The task is to find, among 9 single layers that contain iodine, one with a minimum direct gap of 4.512 eV ± 0.080 eV. Candidates are calculated one after another with r2SCAN in the unnamed code. For each candidate, the table lists the mean nearest-neighbour distance obtained in earlier calculations.

```
candidate  mean nearest-neighbour distance (Å)
LaTe2I2                                   2.97
ZrTe2I2                                   2.86
ThTe2I2                                   3.01
YTe2I2                                    2.88
ZnI2                                      2.63
MgCdI4                                    2.96
CdI2                                      2.82
HfTe2I2                                   2.84
MgI2                                      2.75
```

For single layers that contain iodine, earlier results suggest that the mean nearest-neighbour distance and the minimum direct gap mostly move in opposite directions. Candidates with a larger mean nearest-neighbour distance are therefore expected to have a smaller minimum direct gap. The first run is for MgCdI4 and gives 3.014 eV. The result lies below the target, which points to a smaller mean nearest-neighbour distance. The next candidate is CdI2, with 2.82 Å, and it gives 3.255 eV. The value is too low. We move to a smaller mean nearest-neighbour distance and take MgI2 (2.75 Å), which gives 4.500 eV. The deviation is within the tolerance. The crystal sought has therefore been found after three runs.